### VN (P-6m2): finding the biaxial strain in the plane normal to [001] that gives the wanted shortest interatomic distance

Goal: a shortest interatomic distance of 2.025 Å for VN (P-6m2), within 0.001 Å, by adjusting the biaxial strain in the plane normal to [001]. Calculations: PBEsol, the unnamed code. I have -1.75, -0.89, -0.75 and 0 % to choose from when setting up runs, and nothing in between.

The first run, at 0 %, gives 2.041 Å. The result so far is too high. Since stretching a crystal usually moves its atoms apart, I moved to -0.89 %, which gives 2.033 Å. A straight line through the last two runs reaches the target at about -1.78 %. The nearest setting available is -1.75 %, which gives 2.025 Å. That is close enough to 2.025 Å, so I ended the search here.

The table below lists every run from this page in the order they were done.

```
strain (%)  shortest distance (Å)
0                           2.041
-0.89                       2.033
-1.75                       2.025
```